I want the Debye temperature of Mo (bcc) to come to 387.2 K, within 10.0 K, and I search for the share of Mo replaced by Ta that achieves this with PBE calculations in VASP. For this exercise, runs are possible at 0, 25, 50, 75 and 100 % only.

My first run, at 100 %, gives 258.3 K. Because the first setting was already the last one available in its direction, a value that is too low leaves me with one side to search. I pick 50 % and obtain 313.0 K.

The direction is right but the step was not large enough. I continue to 25 % and obtain 393.8 K. That is close enough to 387.2 K, and the search ends. An interpolation between the runs gives about 27.0 % for exactly 387.2 K.